The question is at which biaxial strain in the (0001) plane the volume per atom of MgZnO2 (P3m1) reaches 12.411 Å³, within 0.003 Å³. Calculations with CHGNet 0.3.0 in the chgnet package answer it. Only the settings 0, +1, +2 and +3 % are available for runs.

Starting at 0 % gives a value of 12.322 Å³. The result up to now is too low. The relevant fact is that stretching a crystal usually gives it more volume. This points toward +1 %. At +1 % the value is 12.403 Å³. The trend is right but incomplete. The run at +2 %, further along, gives 12.417 Å³. The results for +1 % and +2 % straddle 12.411 Å³. The two settings are neighbours, so no setting lies between them. Neither result is close enough. The closest setting is +2 %, with a value of 12.417 Å³. The target would be reached at about +1.6 % on a straight line.